# Finding a suitable maximum atomic spin moment among crystals of space group Pm-3m

We have 11 crystals of space group Pm-3m and want one with a maximum atomic spin moment of 2.7 μB, within 0.2 μB. The maximum atomic spin moment is calculated for one candidate at a time, with PBE using VASP.

For each candidate, the mean nearest-neighbour distance is known from earlier calculations:

| candidate | mean nearest-neighbour distance (Å) |
|---|---|
| Gd3TiC | 2.71 |
| Mn3InN | 2.10 |
| NdB6 | 1.85 |
| AlFe3C | 2.03 |
| Mn3GaN | 2.04 |
| Gd3SnC | 2.68 |
| Eu3GaO | 2.68 |
| Cu3RhN | 2.09 |
| Fe3NiO4 | 2.15 |
| Mn3ZnN | 2.05 |
| Mn3AlN | 2.04 |

For crystals of space group Pm-3m, a larger mean nearest-neighbour distance has mostly gone together with a larger maximum atomic spin moment in earlier results. We use this to decide which candidate to try.

First we calculate Gd3TiC and obtain 7.0 μB. Too high. Fe3NiO4, with a smaller mean nearest-neighbour distance of 2.15 Å, comes next. It yields 3.7 μB. A linear estimate from the two most recent results suggests a mean nearest-neighbour distance of roughly 1.98 Å. The closest candidate left is AlFe3C, at 2.03 Å, which yields 1.1 μB. A straight line through the last two results puts the target at a mean nearest-neighbour distance of about 2.10 Å. Of the remaining candidates, Mn3InN comes nearest, with 2.10 Å, and gives 1.2 μB. After four runs, it is worth taking stock. The rule behind the search, together with the values computed so far, places the wanted mean nearest-neighbour distance between 2.10 Å and 2.15 Å. None of the candidates left to try has a value in that interval, so the search stops at this point. Of the crystals computed, Fe3NiO4 came closest, at 3.7 μB.